**Which of the films that contain tellurium reaches a wanted electron affinity**

I look among 12 films that contain tellurium for one with an electron affinity of 3.70 eV within 0.03 eV, calculating each candidate in turn with PW91 in GPAW. I used structures that had been relaxed beforehand with PBE. The table gives the band gap of each candidate, taken from earlier calculations.

```
candidate          crystal structure    film  band gap (eV)
ZnTe(10-10)                 wurtzite   3.8 Å            2.1
SnPbTeS(11-20)                   R3m   6.6 Å            0.5
MgZnTe2(11-20)                  P3m1  11.2 Å            2.0
Pb3TeSe2(100)                   Immm   4.5 Å            1.2
GeSn2Te2Se(010)               P2_1/m   4.3 Å            0.9
Ge2SnTe2Se(11-20)               P3m1   6.3 Å            0.6
Ge2SnTe2S(010)                    Cm   8.4 Å            0.8
Sb4Te3S3(010)                   C2/m   8.2 Å            1.3
CdTe(10-10)                 wurtzite  12.1 Å            1.2
PbTe(110)                  rock salt  18.6 Å            0.8
MgTe(10-10)                 wurtzite   8.0 Å            2.5
MgZnCd2Te4(010)                   Cm   4.6 Å            2.4
```

My choice was guided by earlier results for films that contain tellurium. In these, a larger band gap mostly comes with a smaller electron affinity.

1. My first calculation is for PbTe(110) and gives 4.04 eV.
2. The result is too high. I move to a larger band gap and try Sb4Te3S3(010) (1.3 eV), which gives 3.67 eV.

This is the crystal I was looking for.